Finding the pressure that gives a target band gap for Mg3PbS4 (R3m)

Question: at what pressure does the band gap of Mg3PbS4 (R3m) reach 1.60 eV, within 0.01 eV? I answered this with BLYP calculations in SIESTA. Structures were not relaxed at this level but taken from a PBE relaxation. The setting can only take the values 0, 1, 2, 3 and 4 GPa.

At 3 GPa the result is 1.53 eV. Too low. With a single point the direction is unknown, so a second run at 2 GPa: 1.55 eV.

From a linear estimate the target lies at about -0.5 GPa, so next is 0 GPa, the closest available. It gives 1.60 eV. The target was 1.60 eV, and this result is within the tolerance, which ends the search.